Among 16 crystals that contain germanium, we look for a Young's modulus of 155.20 GPa within 8.00 GPa. Candidates are run one after another, with SevenNet-l3i5 in SevenNet. Earlier calculations give the formation energy of each candidate. They are listed below.

```
candidate              formation energy (eV/atom)
GdFeCoGe2 (I-4m2)                           -0.58
TaNb3Ge4Sn2Sb2 (I4mm)                       -0.25
SrZrCo4Ge4 (C2/m)                           -0.46
Hf2SiGeO8 (Immm)                            -2.72
HfSi3Ge2C2 (Pm)                             -0.01
ZrCo6Si3Ge3 (P-6m2)                         -0.46
Mg2SiGeO6 (R3)                              -2.40
SiGePb2O8 (Cmm2)                            -1.35
Si2GeSn3N8 (C2)                             -0.18
Zn2GeSnO6 (R3)                              -1.50
Zn3Si2GeP6 (P31m)                           -0.19
HgGeH6 (Fm-3m)                               0.32
SiGeSn2 (P3m1)                               0.13
TiWGe (I4mm)                                -0.33
SiGe3N4O2 (P1)                              -0.83
MoSiGe (I4mm)                               -0.30
```

Earlier results for crystals that contain germanium show that a higher formation energy mostly goes with a lower Young's modulus. This guides the choice. The search begins with MoSiGe. The result is 223.13 GPa. This is too high, so we pick a crystal with a higher formation energy: HgGeH6, at 0.32 eV/atom. It gives 50.78 GPa. From the last two results, a straight line gives about -0.06 eV/atom for the formation energy. We take HfSi3Ge2C2 (-0.01 eV/atom) and get 79.20 GPa. This is too low, so we pick a crystal with a lower formation energy: TaNb3Ge4Sn2Sb2, at -0.25 eV/atom. It gives 157.01 GPa. That is the crystal we were after. The search ends.